To find a formation energy of −2.5341 eV/atom within 0.1000 eV/atom among 13 crystals that contain potassium, we calculated the candidates one at a time with MACE-MPA-0 in MACE.

Here is the volume per atom for each candidate, taken from earlier calculations.

```
candidate           volume per atom (Å³)
KScHf2O6 (P4/mmm)                 13.490
K2ZrAlBO6 (R3m)                   14.834
KTaAl2O6 (P4mm)                   11.887
K2CdSe2O6 (R-3m)                  17.159
KLaHf2O6 (Pmm2)                   14.124
KYNb2O6 (I-42m)                   12.935
K6BiAs (P4/mmm)                   37.039
KInCu2O4 (Amm2)                   13.387
K3IBr2 (P-3m1)                    40.555
CsKNa2Au4 (Pmmm)                  29.145
K2ScTa2O8 (P4/mmm)                15.696
K2NbBiO6 (R3)                     16.901
KBiTe2 (R-3m)                     37.844
```

Among crystals that contain potassium, a larger volume per atom has mostly gone with a higher formation energy in earlier results, and the search uses that as a guide. A first calculation for KYNb2O6 gives a formation energy of −2.7347 eV/atom. That is too low, so next comes a crystal with a larger volume per atom: K2ZrAlBO6, at 14.834 Å³. It gives −2.6892 eV/atom. Too low. We move to a larger volume per atom and try K2NbBiO6 (16.901 Å³), which gives −1.9392 eV/atom. The last two results, joined by a straight line, point to a volume per atom near 15.261 Å³. Of the remaining crystals, K2ScTa2O8 fits best (15.696 Å³). Its result is −2.4985 eV/atom. That fits, so the search stops with this crystal.